We want the pressure that brings the maximum zone-centre phonon frequency without LO shift of CSO (R3m) to 2092.6 cm⁻¹, with a tolerance of 0.5 cm⁻¹. To find it, we run calculations with HSE06+D3 in VASP at several settings. For this exercise, a calculation can be done at 0, 1.5, 3 and 4.5 GPa, but not in between or beyond these values.

The first run, at 0 GPa, gives 2102.1 cm⁻¹. We began at one end of the range and got a value above the target. The search can only continue in one direction now. Trying 3 GPa gives 2094.0 cm⁻¹. We moved in the right direction, just not far enough. The next run, at 4.5 GPa, gives 2092.4 cm⁻¹. This meets the target of 2092.6 cm⁻¹ within the tolerance, which took three runs in all. To hit 2092.6 cm⁻¹ exactly, interpolation between the runs suggests a setting of about 4.31 GPa.

Here is the complete list of runs, in the order in which they were done.

| pressure (GPa) | max. phonon at Γ, no LO shift (cm⁻¹) |
|---|---|
| 0 | 2102.1 |
| 3 | 2094.0 |
| 4.5 | 2092.4 |